Finding the biaxial strain in the (001) plane that gives NiF2 (rutile) a set volume per atom

r2SCAN calculations in the unnamed plane-wave code are used to find the biaxial strain in the (001) plane at which NiF2 (rutile) has a volume per atom of 10.93 Å³, to within 0.02 Å³. Only the settings -1.6, -0.8, 0, +0.8 and +1.6 % are open for runs.

Initial setting 0 % gives 11.03 Å³. The last result is too high, and stretching a crystal usually gives it more volume. The next run therefore uses −0.8 % and gives 10.93 Å³. This meets the target within the tolerance, and no further runs are needed.